I want to find the pressure at which BiSbO4 (Cmmm) has a minimum direct gap of 1.923 eV, within 0.007 eV. For this, I run PBE calculations in GPAW. My calculations are restricted to the settings 0, 4, 8 and 12 GPa, so I cannot evaluate any value in between.

I start at 4 GPa. The result is 1.837 eV.

Too low so far. Since a single point does not tell me the direction, I run at 0 GPa as well and obtain 1.780 eV.

The last step went the wrong way, so I go to 8 GPa, on the other side. It gives 1.885 eV.

From a straight line through the last two results, I expect the target near 10.9 GPa. At 12 GPa, the nearest setting I can use, the result is 1.925 eV.

The result lies within the tolerance. I end the search after four runs.

Below, the runs described in this protocol are given in the order in which I made them.

| pressure (GPa) | minimum direct gap (eV) |
|---|---|
| 4 | 1.837 |
| 0 | 1.780 |
| 8 | 1.885 |
| 12 | 1.925 |